This search concerned the pressure needed for SiGe (zinc blende) to reach a lattice parameter a of 5.462 Å, within 0.002 Å. The lattice parameter a was calculated with LDA, using CP2K 2026.2. Runs could be performed only at 0, 0.5, 1, 1.5 and 2 GPa.

The search began at 0 GPa, which gave 5.481 Å.

The value so far was too high. Since pressure usually shortens the lattice parameters, the next run used 1 GPa, which gave 5.461 Å.

This was within the tolerance, and the search ended there.

By interpolation between the runs, the value of exactly 5.462 Å would have been obtained at about 0.950 GPa.